The question was at which biaxial strain in the (001) plane the density of GaIn3TeSe3 (Pm) reaches 5.537 g/cm³, within 0.008 g/cm³. We answered it with r2SCAN+D3(BJ) calculations in VASP. Calculations could be set up at -2.25, -1.5, -0.75 and 0 % and at no other settings.

The first run, at 0 %, gave 5.433 g/cm³. Because stretching a crystal usually lowers its density and the last result was too low, the next setting followed directly: -1.5 %. Its run gave 5.540 g/cm³. With that, the target was met and the search was closed. An interpolation between the runs gave about -1.458 % as the setting for exactly 5.537 g/cm³.